**Target transverse strain of InGe2SbTe5 (P3m1) and the strain along [1-100] under uniaxial stress that yields it**

Calculations with rev-vdW-DF2 in CP2K determine at which strain along [1-100] under uniaxial stress the transverse strain of InGe2SbTe5 (P3m1) comes to 0.31 % within 0.06 %. The available settings are limited to -1.6, -0.8, +0.8 and +1.6 %.

At +0.8 %, the first calculation yields -0.27 %.

We know that a crystal that is stretched in one direction usually shrinks across it. As the present value is too low, the search continues with -0.8 % and obtains 0.29 %.

This satisfies the tolerance, and the search concludes.